Tuning Si3Ge2Sn (P3m1) to a chosen density by varying the biaxial strain in the (0001) plane

The question here is at which biaxial strain in the (0001) plane the density of Si3Ge2Sn (P3m1) reaches 4.179 g/cm³, within 0.005 g/cm³. We answer it with PBEsol calculations in VASP. Runs can be done at -0.5, 0, +0.5 and +1 %, but not at any setting in between or beyond.

At -0.5 %, the first result is 4.209 g/cm³. Physics helps here: stretching a crystal usually lowers its density. As the current value is too high, we move to 0 %. The result is 4.176 g/cm³. This result is close enough, so no further runs are needed.